Tuning the lattice parameter a of GeO2 (rutile) by pressure

Aim: the pressure that brings the lattice parameter a of GeO2 (rutile) to 4.288 Å, within 0.005 Å. Method: LDA in VASP 6.6.1. The protocol allows runs at 0, 4, 8, 12 and 16 GPa and at no other settings.

At 0 GPa, the first calculation yields 4.384 Å. So far the value is too high. It is known that pressure usually shortens the lattice parameters. I therefore choose 8 GPa as the next setting and obtain 4.330 Å. A straight line through the last two runs reaches the target at about 14.2 GPa. The nearest available setting is 16 GPa, which gives 4.286 Å. The result lies within the tolerance. I end the search after three runs.